Using PET-OMat-S in UPET, we searched for the share of Hf replaced by V at which the lattice parameter b of Hf4CN (Cmmm) equalled 7.6335 Å within 0.0060 Å. Only 0, 6.25, 12.5 and 25 % were open to calculation, so the answer had to be chosen from among these values.

At 0 %, the first calculation gave 7.6139 Å. With the first run at the end of the available range and its result too low, every remaining candidate lay on one side. We took 12.5 % next and obtained 7.6509 Å. Drawing a straight line through the last two results, we estimated the target at about 6.6 %. We ran at 6.25 %, the nearest available setting, and obtained 7.6200 Å. No setting met the target. The results for 6.25 % and 12.5 %, two neighbouring settings, bracketed 7.6335 Å, but both lay outside the tolerance. The nearest was 6.25 % at 7.6200 Å, and linear interpolation between them put the target at roughly 9.0 %.